Target: a minimum direct gap of 1.97 eV within 0.09 eV. Candidates: 11 sheets that contain tin. Calculations: PBE+D3(BJ), the unnamed code, one at a time. Earlier calculations give the following values of mean nearest-neighbour distance for the candidates.

| candidate | form | mean nearest-neighbour distance (Å) |
|---|---|---|
| MgSn5O6 | single layer | 2.1347 |
| Sn3Se5S | 4 layers | 2.6806 |
| TiSn3SeS7 | single layer | 2.5012 |
| SnO | 3 layers | 2.2430 |
| Sn4Se5S3 | 3 layers | 2.6508 |
| GeSn2Se6 | single layer | 2.6187 |
| MgSn2O3 | single layer | 2.1168 |
| GeSnSe3S | 4 layers | 2.5445 |
| BaSnF4 | 2 layers | 2.3430 |
| Pt2SnSe3S3 | single layer | 2.5109 |
| GeSnSe2S2 | 2 layers | 2.5250 |

The choice is guided by earlier results for sheets that contain tin, in which those with a larger mean nearest-neighbour distance mostly have a smaller minimum direct gap. First candidate: Sn3Se5S, with a minimum direct gap of 0.66 eV. Since the last result is too low, the next candidate has a smaller mean nearest-neighbour distance: TiSn3SeS7, at 2.5012 Å, giving 0.49 eV. Against the rule of thumb, TiSn3SeS7 moved the result away from the target. Mean nearest-neighbour distance alone does not decide, and the search goes on. Since the last result is too low, the next candidate has a smaller mean nearest-neighbour distance: SnO, at 2.2430 Å, giving 1.95 eV. The target is 1.97 eV, and this crystal meets it. Total: three runs.